Which pressure gives SiGeO4 (Fmmm) a density of 2.37 g/cm³ within 0.01 g/cm³? Calculations with PBE in CP2K answer this. Only 0, 3, 6 and 12 GPa can be used as settings for the runs.

A first calculation at 0 GPa returns 2.31 g/cm³. The search moves to 6 GPa, because the value is too low and pressure raises the density. The result there is 2.43 g/cm³.

A straight line through the last two runs reaches the target at about 3.0 GPa. The nearest available setting is 3 GPa, which gives 2.37 g/cm³. That matches the target of 2.37 g/cm³ within the tolerance, and the search stops here.